Finding the pressure that gives TiSi2O6 (C2) the wanted lattice parameter a

We seek the pressure at which TiSi2O6 (C2) attains a lattice parameter a of 8.81 Å to within 0.04 Å, determining it through PBE calculations in Quantum ESPRESSO 7.5. Calculations are available only at 0, 2.5, 5, 7.5 and 10 GPa, so the answer has to be drawn from these settings.

A calculation at 0 GPa provides the starting value of 9.47 Å. The result so far was too high, and since pressure usually shortens the lattice parameters, the next run used 2.5 GPa, which gave 9.22 Å. Drawing a straight line through the last two points suggests roughly 6.6 GPa, so the run is made at the nearest setting, 7.5 GPa, which yields 8.80 Å. This value is within the tolerance of the target, so no further runs were needed, and the search was complete after three runs.